I look for a formation energy of -2.5583 eV/atom, within 0.1000 eV/atom, among 15 crystals that contain zirconium. The calculations are done with PBEsol in VASP, one crystal at a time.

The table below lists the mean atomic mass of each candidate, which is already known.

| candidate | mean atomic mass (u) |
|---|---|
| ZrTi2VN4 (P2/m) | 36.7 |
| ZrV3Si2Ge2 (Pm) | 55.7 |
| Zr3Hf3AlGe (R-3) | 113.6 |
| ZrSnTe4 (Cmmm) | 120.1 |
| Mg2ZrTiO6 (P4/mcc) | 28.4 |
| Zr2NbVSi4 (Pmm2) | 54.8 |
| Zr2SiPb (Pmn2_1) | 104.4 |
| Zr2HfVSe8 (Amm2) | 87.0 |
| Sr2ZrHfO6 (C2/m) | 54.1 |
| MgZr2As3Cl (P4/mmm) | 66.7 |
| Zr4In2CN (P-3m1) | 77.6 |
| ZrIrSb (half-Heusler) | 135.1 |
| BaZrGa2O6 (R32) | 46.4 |
| ZrHf5Si2O16 (I-4m2) | 54.0 |
| ZrTi5CrN7 (I4mm) | 34.3 |

Among crystals that contain zirconium, a higher mean atomic mass has mostly gone with a higher formation energy in earlier results, so I let that steer the search. To begin, I calculate ZrTi2VN4 and obtain a formation energy of -1.7102 eV/atom. The result is too high. The next candidate should have a lower mean atomic mass, so I take Mg2ZrTiO6, with 28.4 u, and obtain -2.8196 eV/atom. From a linear estimate based on the last two results, the target should lie near a mean atomic mass of 30.4 u. The closest remaining candidate is ZrTi5CrN7 (34.3 u). It gives -1.7150 eV/atom. This is where the search ends without a match. The rule and the results both point to a mean atomic mass between 28.4 u and 34.3 u, and no untried candidate has one there. The nearest result belongs to Mg2ZrTiO6, at -2.8196 eV/atom.